I search 14 films with (010) faces for an ionisation energy of 5.7 eV, within 0.2 eV, calculating each candidate in turn with HSE03 in VASP. Before these calculations, I relaxed the crystal structures with PBE. The band gap of each candidate is known from earlier calculations and is listed below.

| candidate | crystal structure | film | band gap (eV) |
|---|---|---|---|
| SiGe(010) | Imm2 | 17.8 Å, H-capped | 1.3 |
| Sb4Te3Se3(010) | C2/m | 8.3 Å | 1.5 |
| TeO2(010) | P2_12_12_1 | 7.7 Å | 4.0 |
| SiGeN2O(010) | Cm | 7.5 Å | 2.5 |
| SiGe5(010) | Imm2 | 18.2 Å, H-capped | 1.0 |
| Sc2GeTe3Se(010) | Imm2 | 8.8 Å | 1.0 |
| Ge2TeS(010) | Cm | 4.0 Å | 1.5 |
| ZrHfO4(010) | Pmmn | 5.4 Å | 3.8 |
| Ba2Sn(010) | Pnma | 11.4 Å | 0.3 |
| Al2In3As4P(010) | Cm | 8.4 Å | 1.8 |
| GaIn2SbAs2(010) | Imm2 | 13.1 Å | 0.9 |
| TiGeO4(010) | Cmmm | 16.3 Å | 2.3 |
| SiO2(010) | Pna2_1 | 14.3 Å | 5.2 |
| ZnSnAsP(010) | Cc | 12.3 Å | 1.0 |

The choice follows what earlier results show for films with (010) faces, namely that the ionisation energy tends to rise with the band gap. My first run is for TiGeO4(010), and the result is 8.6 eV. That is too high, so I take a crystal with a smaller band gap next: Ba2Sn(010), whose band gap is 0.3 eV. It gives 2.5 eV. Drawing a straight line through the last two points, I expect the target near a band gap of 1.3 eV. I take SiGe(010), at 1.3 eV the nearest one left, and get 4.8 eV. Linear estimate from the last two runs: a band gap of about 1.7 eV. Of those left, Al2In3As4P(010) (1.8 eV) is nearest and gives 5.5 eV. The result lies within the tolerance, so this crystal is the one sought.